For ScNb3Re2 (Imm2), we want a mean nearest-neighbour distance of 2.7678 Å (within 0.0005 Å) and ask which share of Nb replaced by Ta gives it. Calculations with PET-OMAD-S in UPET 0.3.1 were used to find out. Only the settings 0, 33.3, 66.7 and 100 % were possible for the runs.

At 0 %, the result is 2.7773 Å.

The value from the first run, at the extreme setting, was too high. With only one direction left to go, we moved on to 66.7 %. This run gave 2.7718 Å.

The direction was right but the step too short. At 100 %, further along, the result is 2.7675 Å.

This meets the target of 2.7678 Å within the tolerance, which ends the search.

Below is a table of all the runs mentioned above, kept in the order in which they were run.

| share replaced (%) | mean nearest-neighbour distance (Å) |
|---|---|
| 0 | 2.7773 |
| 66.7 | 2.7718 |
| 100 | 2.7675 |